# The biaxial strain in the (0001) plane at which Ga3As2P (P3m1) reaches a given mean nearest-neighbour distance

Using SevenNet-0 in SevenNet 0.13.0, we look for the biaxial strain in the (0001) plane that gives Ga3As2P (P3m1) a mean nearest-neighbour distance of 2.422 Å, within 0.001 Å. We are restricted to the settings -1.5, -0.75, 0, +0.75 and +1.5 %, since these are the only ones for which calculations can be run.

We begin at 0 % and obtain 2.429 Å. The value so far is too high. Since stretching a crystal usually moves its atoms apart, the next setting lies on the side that corrects this, and it is -0.75 %. It gives 2.422 Å. That is within the tolerance, and the search stops here.